Which of these 12 point defects in crystals that contain aluminium reaches a defect formation energy of 1.1 eV, to within 0.2 eV? To find out, we run MACE-MPA-0 calculations in MACE, one crystal after another. For reference, the candidates and their maximum shifts of a host atom from earlier calculations are:

```
candidate,crystal structure,defect,max. shift of a host atom (Å)
Al3GaSb4,Cm,"Sb-on-Al antisite (site 3 of 3), cell of 32 atoms",0.2
Al3In3SbAs5,Cm,"Sb-on-In antisite (site 2 of 3), cell of 36 atoms",0.1
Al2CoNi,P4/mmm,"H interstitial, cell of 33 atoms",0.1
Al2AsP,P-4m2,"As vacancy, cell of 31 atoms",0.4
SrAl4,I4/mmm,"Al vacancy (5-fold site), cell of 24 atoms",0.2
Al3GaO6,Cm,"O vacancy (site 2 of 6), cell of 29 atoms",0.5
TiAlO3,R3c,"Ti-on-Al antisite, cell of 40 atoms",0.1
ScAlInN3,P3m1,"In vacancy, cell of 23 atoms",0.1
AlIn2As3,I-4m2,"As vacancy (next to 4 In), cell of 29 atoms",0.5
Al2PN,P3m1,"Al vacancy (3-fold site), cell of 35 atoms",0.5
AlN,wurtzite,"Al vacancy, +2.4% biaxial strain in the (0001) plane, cell of 47 atoms",0.3
TaAlSi2O8,I-4m2,"O interstitial, cell of 25 atoms",0.5
```

Previous results for point defects in crystals that contain aluminium show defect formation energy mostly increasing with maximum shift of a host atom, so the candidates are chosen with that in mind.

For the Al vacancy in AlN, the first candidate, we get 5.0 eV.

That is too high, so we move to a crystal with a smaller maximum shift of a host atom: the Sb-on-In antisite in Al3In3SbAs5, at 0.1 Å. It gives 1.1 eV.

This is the crystal we were looking for, and the search ends here.